At which share of Se replaced by Te does the maximum zone-centre vibration frequency of In4Se3S (Pm) come to 247.1 cm⁻¹, within 2.0 cm⁻¹? The question was answered with MACE-MPA-0+D3(BJ) calculations carried out in MACE. Runs are available at 0, 33.3, 66.7 and 100 % and at no other settings, which means the setting in question can only be one of these.

A first calculation at 33.3 % yields 254.3 cm⁻¹.
Being too high, this value calls for a second run to settle the direction, made at 66.7 % and giving 251.0 cm⁻¹.
The change went the right way but fell short, and a run further along, at 100 %, yields 241.0 cm⁻¹.
Although 247.1 cm⁻¹ falls between the results of the adjacent settings 66.7 % and 100 %, neither lies within the tolerance, so the search ends without a match. The best available setting is 66.7 %, giving 251.0 cm⁻¹, and interpolating linearly between the two results gives about 80 %.